Setting the band gap of TiO2 (I4_1/amd) through the pressure

For TiO2 (I4_1/amd), the aim is to find the pressure at which the band gap becomes 2.008 eV, within 0.007 eV. This was done with PBEsol, using Quantum ESPRESSO. Keep in mind that we can run it at 0, 3, 6, 9 and 12 GPa, and at no other setting.

At 0 GPa, the first calculation gave 2.102 eV. The first run was at one end of the available settings, and its result came out too high. That leaves only the settings on one side, so the next run used 6 GPa, which gives 2.044 eV. A straight line through the last two runs reaches the target at about 9.7 GPa. The nearest setting available is 9 GPa, which gave 2.008 eV. That meets the target within the tolerance, so there was no need to go further. In all, the search used three runs.